To find which of 13 crystals of space group P4/nmm reaches a volume per atom of 17.597 Å³ to within 0.600 Å³, candidates were calculated in turn using rev-vdW-DF2 as implemented in VASP.

The table below gives the known mean atomic mass of every candidate.

| candidate | mean atomic mass (u) |
|---|---|
| CuGeO2 | 42.0 |
| Pb2SeS | 131.4 |
| InCu | 89.2 |
| CdO | 64.2 |
| NaAuSe | 99.6 |
| MgCuO2 | 30.0 |
| ZnPb2O3 | 88.0 |
| Ta2Te | 163.2 |
| BaGeH4 | 35.7 |
| CdPbO2 | 87.9 |
| ZnGe2O3 | 43.1 |
| SrO | 51.8 |
| Bi2Te | 181.9 |

For crystals of space group P4/nmm, earlier calculations indicate that the volume per atom is mostly larger where the mean atomic mass is higher. The search made use of this.

The search begins with CdO, which gives 13.977 Å³.

Too low a value calls for a higher mean atomic mass, so InCu, with 89.2 u, follows and gives 18.396 Å³.

A linear estimate from the two latest results places the target near a mean atomic mass of 84.7 u. The nearest remaining crystal is CdPbO2 (87.9 u), which yields 17.313 Å³.

This crystal is therefore the one that was sought, and the search ended there.